The volume per atom of TiPtSi2 (P2_1/m) as a function of biaxial strain in the (001) plane

This section determines the biaxial strain in the (001) plane at which the volume per atom of TiPtSi2 (P2_1/m) reaches 15.30 Å³, within 0.02 Å³. The answer is obtained from PBEsol calculations in Quantum ESPRESSO. The available runs are restricted to the settings 0, +0.75, +1.5 and +2.25 %.

The initial run is made at +0.75 % and gives 15.40 Å³.

The last value was too high. Because stretching a crystal usually gives it more volume, the search continued at 0 %, where the value is 15.29 Å³. The value is within the tolerance of the target, so the search stops here, after two runs in total.